**Finding the biaxial strain in the (0001) plane at which Si3Ge (R3m) reaches a target maximum zone-centre phonon frequency without LO shift**

We sought the biaxial strain in the (0001) plane at which the maximum zone-centre phonon frequency without LO shift of Si3Ge (R3m) reaches 470.43 cm⁻¹, within 2.00 cm⁻¹, using PBEsol calculations in VASP. Only the settings -2.4, -1.2, 0, +1.2 and +2.4 % are accessible in the present set of runs.

Our initial setting of +1.2 % gives 476.21 cm⁻¹. A second run at +2.4 %, made because the first value was too high and the direction not yet known, yields 470.23 cm⁻¹.

The result agrees with the target of 470.43 cm⁻¹ within the tolerance, so the search stopped here. By interpolation between the calculated points, 470.43 cm⁻¹ is attained at about +2.36 %.